## Matching a target band gap within crystals of space group Ima2

The study searches 11 crystals of space group Ima2 for one with a band gap of 1.418 eV, within 0.100 eV. We compute the band gap for one candidate after another, using HSE06@PBE in GPAW. A relaxation with PBEsol precedes these calculations and fixes the structures.

The known mean atomic mass of all candidates appears in the table below.

```
candidate  mean atomic mass (u)
CO2                       14.67
Ca2In2O5                  43.31
GaBSO2                    28.92
Ba2In2O5                  64.92
GaAlN2                    31.18
Al2SbAs                   62.66
Sr2In2O5                  53.88
Se2C                      56.65
Na3AlSiSe                 33.83
Sn2SeS3                   68.76
CS2                       25.38
```

Earlier work on crystals of space group Ima2 shows the band gap mostly falling as the mean atomic mass rises, so candidates with a higher mean atomic mass are expected to have a smaller band gap.

We begin with GaAlN2, which gives 4.125 eV.

Too high. The next candidate, Sr2In2O5, has a higher mean atomic mass (53.88 u) and yields 2.331 eV.

From a linear estimate, the target lies at a mean atomic mass of about 65.43 u. Among the candidates left, Ba2In2O5 is closest with 64.92 u, giving 2.252 eV.

Since the value lies above the target, we choose a higher mean atomic mass and calculate Sn2SeS3 (68.76 u), which gives 1.439 eV.

This crystal is the one the search looks for, so it ends here.